This entry determines, by LDA calculations in GPAW, the biaxial strain in the (001) plane at which Si (diamond) attains a mean nearest-neighbour distance of 2.353 Å within 0.002 Å. I can only run calculations at the following settings: -1.2, 0, +1.2 and +2.4 %.

I start at 0 % and obtain 2.341 Å.

So far the result is too low. It is known that stretching a crystal usually moves its atoms apart. This points me to +1.2 %, and that run gives 2.352 Å.

This meets the target of 2.353 Å within the tolerance, so no further run is needed.